# Biaxial strain in the (010) plane and the density of Al4NiPt2Ru (Cmmm)

The question addressed here is at which biaxial strain in the (010) plane the density of Al4NiPt2Ru (Cmmm) comes to 10.08 g/cm³, allowing a deviation of 0.01 g/cm³. Calculations with PET-OMat-S, run in UPET, are used to answer it. Runs can be carried out at -2, -1, 0, +1 and +2 % and at no other settings.

A first calculation at 0 % returns 9.97 g/cm³.
The value so far was too low, and since stretching a crystal usually lowers its density, the search moved to -1 %, which gave 10.03 g/cm³.
A linear estimate from the last two runs places the target near -1.8 %, so the next run is made at the nearest available setting, -2 %. It yields 10.08 g/cm³.
This is within the tolerance of the target, so the search ended here after three runs.